Using GPAW 26.7.0 with PBE0@PBE, the ionisation energy was computed candidate by candidate to find which of 11 films that contain chlorine comes to 8.056 eV within 0.060 eV. Prior to computing the properties, each structure was relaxed with r2SCAN.

From earlier calculations, the band gap is already known for every candidate. These values are collected below.

```
candidate	crystal structure	film	band gap (eV)
Rb2SnCl6(111)	Fm-3m	11.7 Å	4.848
KCl(110)	CsCl type	15.9 Å	6.287
Li3ICl2(110)	I4/mmm	13.7 Å	6.360
AgCl(001)	rock salt	16.6 Å	3.248
NaCl(001)	rock salt	5.6 Å	7.155
Ba2TlPCl2(11-20)	P-6m2	6.7 Å	1.496
BaCl2(001)	Pnma	18.7 Å	7.122
BaClF(100)	P4/nmm	6.5 Å	6.466
Cs2TeCl6(111)	Fm-3m	6.0 Å	4.307
CsClO4(001)	F-43m	4.0 Å	7.841
RbK2Cl3(010)	Immm	9.5 Å	6.839
```

For films that contain chlorine, earlier results indicate that the ionisation energy is mostly higher where the band gap is larger. This relation was used to choose candidates. To begin, Ba2TlPCl2(11-20) is taken, giving an ionisation energy of 3.411 eV. Below target. Next is NaCl(001), chosen for its larger band gap (7.155 eV), with the result 8.271 eV. Next, RbK2Cl3(010) is chosen, since its band gap of 6.839 eV lies nearest to 6.905 eV, where a straight line through the last two results meets the target. It gives 7.537 eV. Since the value is below the target, the next choice is BaCl2(001), whose band gap is larger at 7.122 eV. The result is 7.962 eV. No crystal meeting the criterion was found. Taken together, the computed results and the search rule place the required band gap between 7.122 eV and 7.155 eV, and none of the candidates not yet computed lies in this window. The nearest value obtained was 7.962 eV, for BaCl2(001).